The aim was to find, among 9 crystals of space group I4mm, one whose formation energy is -0.7064 eV/atom to within 0.0800 eV/atom. I used PBEsol in CP2K 2026.2 and calculated one candidate at a time. Earlier calculations give the volume per atom of all candidates, as listed below.

```json
[
  {"candidate": "LaRhGe3", "volume per atom (Å³)": 20.107},
  {"candidate": "LaIrGe3", "volume per atom (Å³)": 20.239},
  {"candidate": "HfTiPb2O6", "volume per atom (Å³)": 13.137},
  {"candidate": "TiWSe5", "volume per atom (Å³)": 37.128},
  {"candidate": "VWO5", "volume per atom (Å³)": 16.403},
  {"candidate": "TaSbSe5", "volume per atom (Å³)": 46.140},
  {"candidate": "TaSbS5", "volume per atom (Å³)": 32.668},
  {"candidate": "ZrWSe5", "volume per atom (Å³)": 40.507},
  {"candidate": "HfWSe5", "volume per atom (Å³)": 39.759}
]
```

Among crystals of space group I4mm, earlier results show that those with a larger volume per atom mostly have a higher formation energy. I used this to guide the choice.

For the first candidate, HfWSe5, the formation energy is -0.1074 eV/atom. Too high, so I looked for a smaller volume per atom and took TaSbS5 (32.668 Å³). The result is -0.1694 eV/atom. Since the result is too high, the next candidate has a smaller volume per atom. I chose LaIrGe3 (20.239 Å³), which gives -0.7007 eV/atom. This is the crystal sought, with a value that matches -0.7064 eV/atom within the tolerance.